We sought the biaxial strain in the (001) plane at which the density of NbCu3Se2S2 (Cmm2) reached 4.778 g/cm³ to within 0.008 g/cm³, using r2SCAN calculations in GPAW 26.7.0. Only the settings -1, -0.5, 0, +0.5 and +1 % were accessible to the calculations.

Starting at 0 %, we obtained 4.820 g/cm³.

The value was too high. Since stretching a crystal usually lowers its density, the next run used +1 %, which gave 4.741 g/cm³.

A linear estimate from the last two runs put the target near +0.53 %, so we ran at +0.5 %, the closest setting available. It gave 4.780 g/cm³.

This met the target: at +0.5 %, the result was 4.780 g/cm³, reached in three runs.

For reference, the table gives every run in the order it was made.

```
strain (%)  density (g/cm³)
0                     4.820
1                     4.741
0.5                   4.780
```